Tuning the minimum direct gap of Sr2HfO4 (I4/mmm) by strain along [100] under uniaxial stress

Calculations with PBE in VASP 6.6.1 were used to determine at which strain along [100] under uniaxial stress the minimum direct gap of Sr2HfO4 (I4/mmm) came to 3.863 eV, within 0.008 eV. Runs could be performed only at -2, -1, 0, +1 and +2 %.

Starting at 0 %, the first result was 3.846 eV. Too low a value had been obtained, and with only one run the direction was unclear. At -2 %, the second run gave 3.932 eV. Because the target was enclosed by the results at -2 % and 0 %, the next run was made in between, at -1 %, giving 3.888 eV. Although the target of 3.863 eV fell between the results for the neighbouring settings -1 % and 0 %, both missed it by more than the tolerance. The best of them was 0 %, which gave 3.846 eV. A linear estimate put the target at about -0.4 %.